Finding a suitable minimum direct gap among crystals of four elements

In this example we search 11 crystals of four elements for one with a minimum direct gap of 0.91 eV, within 0.10 eV. Each candidate's minimum direct gap is calculated in turn with rev-vdW-DF2 in CP2K. A separate method, PBEsol, was used to relax the crystal structures before these calculations were run. The mean atomic mass is already known for all the candidates. It is listed below.

```
candidate   structure  mean atomic mass (u)
Ba2ZnWO6        Fm-3m                    62
BaSrTi2O6      P4/mmm                    42
AlGaIn3P5        Imm2                    60
Sc2AlGa2N5        R3m                    33
BaCaTi2O6      P4/mmm                    37
Ba2ZnTeO6       Fm-3m                    56
K2Al2Sb2O7      P-3m1                    38
Al2GaIn3N6         Cm                    46
Y2Sc2InN5         R3m                    45
MgAlPO5        P2_1/c                    20
BaTiB2O6          R-3                    30
```

In earlier results for crystals of four elements, the mean atomic mass and the minimum direct gap mostly move in opposite directions, with a higher mean atomic mass going with a smaller minimum direct gap. This tells us which candidate to pick.

The search starts with Sc2AlGa2N5, for which we obtain 1.35 eV. We are above the target, so we go to BaCaTi2O6, whose mean atomic mass is higher at 37 u. This gives 2.08 eV. Against the rule of thumb, BaCaTi2O6 takes us further from the target. This shows that mean atomic mass is not the only thing that matters, but we continue. Since the value is too high, we look for a higher mean atomic mass. Al2GaIn3N6 has 46 u, and its result is 0.92 eV. This is close enough, so this crystal is our answer after three runs.